Sought is a crystal among 10 crystals that contain bromine whose volume per atom lies within 0.4 Å³ of 36.7 Å³. Calculations use r2SCAN in VASP 6.6.1, one candidate after another. Each candidate's mean atomic mass is listed here:

```
candidate            mean atomic mass (u)
SnBr2 (rutile)                         93
Cs3P2BrCl8 (C2/m)                      59
TlPbBr3 (R-3c)                        130
BaBr2 (fluorite)                       99
Cs2PtBr3F3 (Fmm2)                      84
NaBBr4 (Cmcm)                          59
Cs2SnPbBrCl5 (I4mm)                    85
RbInBr4 (P2_1/c)                       87
Rb2SeBr6 (Fm-3m)                       81
Na2BrCl (P4/nmm)                       40
```

Among crystals that contain bromine, a higher mean atomic mass has mostly gone with a larger volume per atom in earlier results, so the search uses this as a guide.

1. The first candidate is RbInBr4, with a volume per atom of 35.2 Å³.
2. The result lies below the target, so SnBr2, whose mean atomic mass is higher at 93 u, is tried. It gives 36.6 Å³.

The search therefore ends here, after two runs, with the crystal that reaches 36.7 Å³.